The question is which of 9 crystals that contain aluminium has a band gap of 2.29 eV, within 0.10 eV. I calculated the band gap one candidate at a time with r2SCAN in Quantum ESPRESSO. I took the crystal structures from an earlier relaxation with PBEsol and did not relax them again. The table below gives the known mean atomic mass of each candidate.

| candidate | structure | mean atomic mass (u) |
|---|---|---|
| Al3Cu | Cu3Au type | 36 |
| Al2Mo | I4/mmm | 50 |
| AlFe3C | Pm-3m | 41 |
| Y2ScAlO6 | R3 | 35 |
| VAl | WC type | 39 |
| YAlO3 | cubic perovskite | 33 |
| ScAlB2N4 | P3m1 | 19 |
| YAl2N3 | Cmc2_1 | 31 |
| Al2BP3 | P3m1 | 26 |

Among crystals that contain aluminium, a higher mean atomic mass has mostly gone with a smaller band gap in earlier results. I relied on that when picking candidates.

First I calculated Al2Mo and got 0.00 eV. That is too low. The next candidate has a lower mean atomic mass. It is VAl, at 39 u, and it gives 0.00 eV. The value is too low, so Al2BP3 is tried next for its lower mean atomic mass of 26 u. It gives 1.24 eV. To bring the value up, ScAlB2N4 is chosen for its lower mean atomic mass (19 u). Result: 2.32 eV. This crystal is the one I was searching for.